The task is to find the strain along [010] under uniaxial stress at which Sr2TaAlO6 (C2/m) has a mean nearest-neighbour distance of 2.081 Å, within 0.001 Å. The runs use PBEsol in VASP. The set of possible settings is fixed. It consists of -1.5, 0, +1.5 and +3 %.

Start at +1.5 %. Result: 2.078 Å. Because stretching a crystal usually moves its atoms apart and the current value is too low, the next setting to try is +3 %. This yields 2.081 Å. That meets the tolerance, and the search stops after two runs.